Using PBE in the unnamed code, we look for the share of Ge replaced by Si that brings the shear modulus of Ge3N4 (P6_3/m) to 78.7 GPa, with a tolerance of 2.0 GPa. The available settings are limited to 0, 33.3, 66.7, 83.3 and 100 %.

At 83.3 %, the first calculation yields 111.1 GPa. That is too high, and a single run doesn't tell us which way to go, so a second run is made at 33.3 %. It gives 89.9 GPa. A straight line through the last two runs reaches the target at about 7 %. The nearest setting available is 0 %, which gives 78.9 GPa. This lies within the tolerance around the target of 78.7 GPa, and the search stops after three runs.